Among 14 crystals of four elements, I searched for one with a band gap within 0.200 eV of 3.630 eV, calculating the candidates one at a time with LAK in VASP.

The table below lists the formation energy of each candidate, taken from earlier calculations.

```
candidate,structure,formation energy (eV/atom)
InB2PN2,P3m1,-0.127
TaV2MoGe2,P4mm,-0.273
SrTi2PbO6,P4/mmm,-3.081
HfTiPb2O6,Imm2,-2.805
Ti2SiGeO8,Imm2,-2.831
RbK2BiCl6,Fm-3m,-1.768
Ba2ScTaO6,Fm-3m,-3.567
ZrTiPb2O6,P4mm,-2.755
Sr2CdSi2O7,P-42_1m,-2.993
TaAlPb2O6,P4/mmm,-2.551
Zr6FeTeS,P-6,-0.491
HfGe2SnO8,Cmm2,-2.370
TiCu2AgMo,I4mm,0.245
TiPtSiGe,Pm,-0.477
```

For crystals of four elements, earlier results indicate that a higher formation energy mostly goes with a smaller value of band gap, and I chose the candidates with this in mind. For the first candidate, TiPtSiGe, the band gap is 0.000 eV. The result lies below the target, so the next candidate was Ba2ScTaO6, with a lower formation energy of -3.567 eV/atom. Its result is 3.761 eV. This crystal meets the target of 3.630 eV, and I ended the search here.